**Dependence of the electronic permittivity of Cs2O (R-3m) on the biaxial strain in the (0001) plane**

Calculations with r2SCAN+D3(BJ), performed in the unnamed code, are used to find the biaxial strain in the (0001) plane at which Cs2O (R-3m) has an electronic permittivity of 4.03, allowing a deviation of 0.01. Calculations are available only at the settings -1.2, 0, +1.2 and +2.4 %.

The search begins at 0 %, where the result is 4.07.

A second point is needed, as the value is too high but one run cannot show which way to go. At -1.2 %, the result is 4.12.

A linear estimate from the last two results places the target near +1.0 %. The closest setting that can be used is +1.2 %, and it yields 4.03.

Since this value is within the tolerance of the target value, no further runs are needed.